At what pressure does the minimum direct gap of La2AlGaO6 (R-3) come to 4.365 eV within 0.006 eV? I determined this with PBEsol calculations in CP2K. Before these calculations I relaxed the structures with PBE. The available runs cover 0, 5, 10, 15 and 20 GPa and nothing in between.

At 20 GPa the result is 4.293 eV. My first run used a setting at one end of the available range, and the value came out too low. That left only the settings on one side. I ran 15 GPa next, and it gave 4.330 eV. From a straight line through the last two runs I expect the target near 10.3 GPa, so I go to 10 GPa, the closest available. The result is 4.366 eV. This result meets the target within the tolerance, and three runs were enough.